The maximum zone-centre phonon frequency without LO shift of Sc2PBr (P4/mmm) was calculated with VASP at the PBEsol level for several values of the pressure, until a value of 236.73 cm⁻¹ was reached within 4.00 cm⁻¹. No runs are possible at settings other than 0, 4, 8 and 12 GPa.

At 0 GPa, a value of 208.25 cm⁻¹ was obtained.

The first run was performed at an end of the range of settings and fell short of the target. The remaining candidates therefore lay on one side only, and the calculation was repeated with 8 GPa, giving 260.83 cm⁻¹.

A linear estimate based on the last two results places the target near 4.3 GPa. The closest available setting is 4 GPa, at which 236.57 cm⁻¹ was obtained.

The deviation from the target of 236.73 cm⁻¹ is smaller than the tolerance, and the search was stopped at this point.